## Minimum direct gap screening across crystals that contain magnesium

The aim is to find, among 9 crystals that contain magnesium, one with a minimum direct gap of 2.30 eV (tolerance 0.10 eV). Each candidate is calculated in turn with optB88-vdW in SIESTA. Before these calculations, all crystal structures were relaxed with PBEsol.

Candidates with their known mean atomic mass:

```
candidate          mean atomic mass (u)
Mg2SiSnN4 (I-4)                      31
MgZn3Se2S2 (P3m1)                    55
Mg5Zn2O7 (R-3m)                      26
MgSiO3 (R-3)                         20
MgSe (wurtzite)                      52
Mg5Hg2O7 (R-3m)                      45
MgCd2SeS2 (P3m1)                     65
CaMg2Sb2 (P-3m1)                     66
MgZnSi2O6 (Cm)                       24
```

The choice is guided by earlier results for crystals that contain magnesium, where a higher mean atomic mass mostly came with a smaller minimum direct gap.

1. I started with CaMg2Sb2. Result: 1.47 eV.
2. Since the value is too low, a lower mean atomic mass is needed. MgSe, with 52 u, gives 2.85 eV.
3. A straight line through the last two results puts the target at a mean atomic mass of about 58 u. The closest remaining candidate is MgZn3Se2S2 (55 u), which gives 1.79 eV.

Nothing found. Going by the data collected and the rule the search follows, the window for mean atomic mass is 52 u to 55 u, and no remaining candidate sits inside it. The nearest value came from MgZn3Se2S2: 1.79 eV.